Screening crystals of space group P3m1 that contain sulfur for a target band gap

Task: find which of 9 crystals of space group P3m1 that contain sulfur has a band gap of 0.72 eV, within 0.04 eV. The band gap is calculated for one candidate at a time, with GFN1-xTB in tblite.

The search starts from the known mean atomic mass of each crystal, listed here.

| candidate | mean atomic mass (u) |
|---|---|
| W3MoSe2S6 | 83 |
| W4Se7S | 110 |
| NbWMo2S8 | 60 |
| W3MoSe4S4 | 91 |
| TiNbMo2S8 | 49 |
| W2Mo2TeS7 | 76 |
| WMo3Se7S | 88 |
| W2Mo2SeS7 | 72 |
| NbMo3Se7S | 80 |

Earlier results on crystals of space group P3m1 that contain sulfur are used here. In that group, the band gap is mostly larger where the mean atomic mass is higher. The first run is on W4Se7S. It gives 1.13 eV. The result is above target. We move to a lower mean atomic mass and pick W3MoSe4S4 (91 u). Result: 0.97 eV. A straight line through the last two results puts the target at a mean atomic mass of about 61 u. Of those left, NbWMo2S8 comes nearest (60 u). It gives 0.00 eV. A linear estimate puts the target at about 83 u in mean atomic mass. The nearest candidate left is W3MoSe2S6, with 83 u. Result: 0.70 eV. This crystal fits the target 0.72 eV. The search ends here, after four runs.